Which pressure gives RbGeIBr2 (P4/mmm) a lattice parameter c of 5.53 Å, within 0.03 Å? Runs with r2SCAN in GPAW 26.7.0 are used to find it. Runs are available only at 0, 2, 4 and 8 GPa.

The first setting is 0 GPa. It gives 5.88 Å. So far the result is too high. Because pressure usually shortens the lattice parameters, the search moved to 2 GPa. That run gave 5.73 Å. From a straight line through the last two runs, the target lies at about 4.7 GPa. At 4 GPa, the nearest setting, the result is 5.62 Å. The last step went the right way but not far enough. The next run is at 8 GPa. It gives 5.47 Å. No setting meets the target of 5.53 Å. The two neighbouring settings 4 GPa and 8 GPa give results on either side of it. Both miss the tolerance. The best available setting is 8 GPa, which gives 5.47 Å. Linear interpolation puts the target near 6.4 GPa.